### Finding the right biaxial strain in the (0001) plane for a target mean nearest-neighbour distance of Al2O3 (R-3c)

Using PET-OMAD-S in UPET, we search for the biaxial strain in the (0001) plane that gives Al2O3 (R-3c) a mean nearest-neighbour distance of 1.8733 Å, within a tolerance of 0.0010 Å. Calculations can be done at -1, -0.5, 0, +0.5 and +1 % and at no other settings.

Our first calculation is at 0 %, and it gives 1.8625 Å.

The current value is too low. From physics, stretching a crystal usually moves its atoms apart, so the search moves on to +1 %. The result is 1.8735 Å.

That meets the target, so we stop after two runs.